## Finding the biaxial strain in the (001) plane that gives CoNiPdPt (Pm) a chosen strain normal to the plane

The question is at which biaxial strain in the (001) plane the strain normal to the plane of CoNiPdPt (Pm) reaches 0.808 %, within 0.100 %. We answer it with PET-OMat-S calculations in UPET 0.3.1. The runs can only be carried out at the following settings: -1, -0.5, +0.5 and +1 %.

We start at -0.5 % and obtain 0.552 %.

Known from physics: a crystal that is stretched in a plane usually gets thinner across it. With the current value too low, the search moves to -1 % and obtains 1.093 %. Since -1 % and -0.5 % are adjacent settings and their results lie on opposite sides of the target of 0.808 %, the search cannot go further. Neither is close enough. Of the two, -0.5 % comes nearer, giving 0.552 %. Drawing a straight line between the two results, the target would lie at about -0.74 %.